Searching crystals that contain zinc for a given maximum atomic spin moment

Which of 11 crystals that contain zinc has a maximum atomic spin moment of 4.67 μB, within 0.10 μB? To answer this, the candidates are calculated one at a time with PBE+U in VASP 6.6.1. Earlier calculations give the volume per atom for every candidate. They are listed below.

```
candidate,structure,volume per atom (Å³)
Zn4InFeO7,P6_3/mmc,12.46
ZnFeAgF6,P321,13.60
MnZn2P2O9,I4cm,13.53
Zn3CrFe8O16,C222,11.20
MnZn7Ge4O16,P-1,12.10
Rb3MnZn2F9,P6_3/mmc,15.85
BaMn4Zn3O12,Im-3,10.57
Zn2Fe2OF6,Fd-3m,11.99
VZn3AlO6,Cm,11.32
Li2V3ZnO8,P31c,10.55
Eu4Zn3Si5,P-6m2,23.03
```

For crystals that contain zinc, a larger volume per atom mostly goes with a larger maximum atomic spin moment. The search uses this as a guide.

The search starts with Eu4Zn3Si5. It gives 6.72 μB. The result is too high. The next candidate is Rb3MnZn2F9, with a smaller volume per atom of 15.85 Å³. It gives 4.67 μB. This crystal fits. Two runs were made in all.